Which of 12 crystals that contain magnesium has a minimum direct gap of 1.9 eV, within 0.2 eV? To find out, I calculated the minimum direct gap for one candidate at a time. I used LAK in VASP 6.6.1. A relaxation with r2SCAN was done first. The calculations here use the resulting structures.

For all candidates, the mean atomic mass is already available. The following table lists it.

```
candidate          mean atomic mass (u)
MgSn3C4N8 (R-3m)                  33.78
NaMgBO3 (C2/c)                    17.68
MgZnS2 (I-42d)                    38.45
MgSiAs2 (I-42d)                   50.56
Mg5ZnO6 (Cmmm)                    23.57
MgC2 (I4/mmm)                     16.11
Mg2SiGeO6 (R3)                    24.53
MgZnCd2O4 (R3m)                   47.31
MgHg2Te3 (I-4m2)                 134.71
MgO (CsCl type)                   20.15
Mg3Zn3SeS5 (P3m1)                 42.36
MgO (rock salt)                   20.15
```

We use a trend to guide the search. For crystals that contain magnesium, earlier results link a higher mean atomic mass to a smaller minimum direct gap in most cases.

First, Mg2SiGeO6 is calculated. The result is 6.1 eV. This result is too high. So the next candidate should have a higher mean atomic mass. I chose MgHg2Te3, with a mean atomic mass of 134.71 u. It gives 0.5 eV. This result is too low. So the next candidate should have a lower mean atomic mass. I chose MgSiAs2, with a mean atomic mass of 50.56 u. It gives 1.8 eV. This crystal meets the target. No further candidates need to be checked.